The question was at which strain along [11-20] under uniaxial stress the volume per atom of SiC (R3m) would be 10.24 Å³, with a tolerance of 0.01 Å³. It was answered by runs with PBEsol in VASP 6.6.1. The available settings were limited to -1.6, -0.8, 0, +0.8 and +1.6 %, and no runs were made at other values.

At 0 %, the starting point, the result was 10.35 Å³.

The value so far was too high. Since stretching a crystal usually gives it more volume, the next run used -1.6 %, which gave 10.24 Å³.

This lay within the tolerance, and no further settings were tried.